To find at which biaxial strain in the (0001) plane the band gap of AlB2PN2 (P3m1) comes to 0.564 eV, within 0.030 eV, we ran calculations with LAK in VASP. Calculations can be run only at the following settings: -1.5, -0.75, 0, +0.75 and +1.5 %.

A first run at +1.5 % gives 1.057 eV. The starting setting sat at the edge of what is available, and the value it produced is too high. That leaves only settings on one side. Running +0.75 % next gives 0.927 eV. A straight line through the last two runs reaches the target at about −1.34 %. The nearest available setting is −1.5 %, which gives 0.458 eV. The straight line through the last two points crosses the target at about −0.99 %. Running at −0.75 %, the closest available setting, gives 0.626 eV. No available setting meets the tolerance. The target of 0.564 eV lies between the results for the neighbouring settings −1.5 % and −0.75 %, but neither result is close enough. The nearer one is −0.75 %, at 0.626 eV. A straight line between the two results reaches 0.564 eV at about −1.03 %.